This section determines, by SOGGA calculations in VASP, the pressure for which the change in volume per atom of Mn3Ge (P6_3/mmc) is -5.443 %, within 0.300 %. Results may be obtained at 4, 8, 12 and 16 GPa, but not at intermediate or other settings.

At 8 GPa, the first run yields -3.398 %. The result exceeds the target, but one run does not indicate the direction of change. A second run at 4 GPa gives -1.787 %. A linear estimate from the last two runs places the target near 13.1 GPa. The closest available setting is 12 GPa, which gives -4.863 %. The previous step fell short of the target in the correct direction. A run further on, at 16 GPa, yields -6.245 %. No available setting met the tolerance. The target of -5.443 % lies between the results for the neighbouring settings 12 GPa and 16 GPa, but neither falls within the tolerance. The closer of the two is 12 GPa, with -4.863 %. Linear interpolation between the two results places the target at about 13.7 GPa.